# Target mean nearest-neighbour distance: a search among crystals that contain silver

Which of 10 crystals that contain silver has a mean nearest-neighbour distance of 2.4656 Å, within 0.0300 Å? The mean nearest-neighbour distance is calculated for one candidate at a time, with rVV10 in the unnamed code.

Already available for all candidates: the mean atomic mass.

<table>
<tr><th>candidate</th><th>structure</th><th>mean atomic mass (u)</th></tr>
<tr><td>Ag2ReCl6</td><td>R-3</td><td>68</td></tr>
<tr><td>Ag2WSe4</td><td>I-42m</td><td>102</td></tr>
<tr><td>CdAg2SnO4</td><td>P4mm</td><td>64</td></tr>
<tr><td>Zr4Ti4Ag3Hg</td><td>I4mm</td><td>90</td></tr>
<tr><td>Ag2ICl</td><td>Amm2</td><td>95</td></tr>
<tr><td>AgAuTcCl6</td><td>R3</td><td>68</td></tr>
<tr><td>GaAgSeS</td><td>P-6m2</td><td>72</td></tr>
<tr><td>Zr4Ti4Ag3Au</td><td>I4mm</td><td>90</td></tr>
<tr><td>AgCNO</td><td>P2_1/m</td><td>37</td></tr>
<tr><td>AgPbBrO</td><td>P4/nmm</td><td>103</td></tr>
</table>

Known trend for crystals that contain silver: mean atomic mass and mean nearest-neighbour distance mostly rise together. The choice of candidates follows this. Candidate 1 is AgPbBrO. The calculated mean nearest-neighbour distance is 2.6095 Å. The result is above the target. Ag2WSe4 has a lower mean atomic mass (102 u) and is tried next. It gives 2.4818 Å. This crystal fits. The search is complete after two runs.